Here the aim is to find, among 13 crystals that contain molybdenum, one with a formation energy of -0.5933 eV/atom, within 0.0300 eV/atom. The calculations use r2SCAN+SOC in the unnamed plane-wave code and cover one candidate at a time. Below, the volume per atom of each candidate is given. All values stem from earlier calculations.

| candidate | structure | volume per atom (Å³) |
|---|---|---|
| VMo7 | P4/mmm | 15.335 |
| MoSiC2 | R3m | 11.607 |
| TiMo2Si6 | C222 | 13.508 |
| Nb2Mo2CN3 | P3m1 | 10.501 |
| RhMo3 | Pm-3n | 15.210 |
| TaMoN2 | P6_3/mmc | 10.393 |
| AlWMo2 | P4_2/mmc | 15.205 |
| GaMo2C | R3m | 13.140 |
| VMoGe3As | Cm | 14.875 |
| TaMoCN | R3m | 10.819 |
| AlIrWMo | Pmmm | 14.832 |
| ZrMo2CN2 | P3m1 | 10.892 |
| Ta3MoSi2 | Fmm2 | 15.620 |

The choice is guided by earlier results. For crystals that contain molybdenum, those with a larger volume per atom mostly show a higher formation energy. The first candidate is RhMo3. Its formation energy comes out as 0.0132 eV/atom. The result is too high. The next candidate is ZrMo2CN2, with a smaller volume per atom of 10.892 Å³. It gives -0.5911 eV/atom. This crystal fits. Two runs were made in all.